The question was which of 10 films with (110) faces that contain silver had a work function of 4.41 eV, within 0.06 eV. The work function was calculated for one candidate at a time with PBEsol in the unnamed code. Below, each candidate is listed with its mean nearest-neighbour distance, taken from earlier calculations.

```
candidate        crystal structure                     film  mean nearest-neighbour distance (Å)
Ag3Au11Pt4(110)                  –   8 Å, Pt at the surface                                 2.70
Ag8Au(110)                  I4/mmm                    6.1 Å                                 2.84
Al2CuAg(110)                  Pmmm                    8.2 Å                                 2.59
In3Ag5Au(110)                    –  12 Å, In at the surface                                 2.87
Li4Cd2CuAg(110)                  –   9 Å, Cu at the surface                                 2.63
TaAgS3(110)                   Cmcm                   13.0 Å                                 2.44
SrZn2Ag(110)                P4/mmm                    4.9 Å                                 2.80
Ag2O3(110)                    Fdd2                    4.0 Å                                 1.98
AgAu5(110)                    C2/m                   10.9 Å                                 2.78
Cd3Ag5Au(110)                    –  12 Å, Cd at the surface                                 2.86
```

Among films with (110) faces that contain silver, a larger mean nearest-neighbour distance had mostly gone with a smaller work function in earlier results. The choice was guided by this. First, Li4Cd2CuAg(110) was taken, giving a work function of 3.71 eV. A candidate with a smaller mean nearest-neighbour distance was needed because the result was too low. TaAgS3(110), with 2.44 Å, gave 5.31 eV. Taking a linear estimate through the two latest results, the target corresponded to a mean nearest-neighbour distance of about 2.55 Å. Al2CuAg(110) came nearest with 2.59 Å and gave 4.45 eV. With this result the crystal sought was found, and no further candidates were calculated.